# Strain normal to the plane of AlAgS2 (I-42d) as a function of biaxial strain in the (100) plane

For AlAgS2 (I-42d), the biaxial strain in the (100) plane that gives a strain normal to the plane of 1.582 % within 0.300 % is determined with PBEsol, using VASP. Runs are restricted to -2, -1, +1 and +2 %.

The search is started at +1 %, where -1.377 % is obtained. The value obtained so far is too low. Since a crystal that is stretched in a plane usually gets thinner across it, -2 % was run next, and 2.741 % was obtained. A straight-line estimate through the last two points gives about -1.2 %. The nearest available setting is -1 %, and it yields 1.373 %. This is within the tolerance, and the search ends after three runs.

All runs described above are listed below in the order in which they were made.

| strain (%) | normal strain (%) |
|---|---|
| 1 | -1.377 |
| -2 | 2.741 |
| -1 | 1.373 |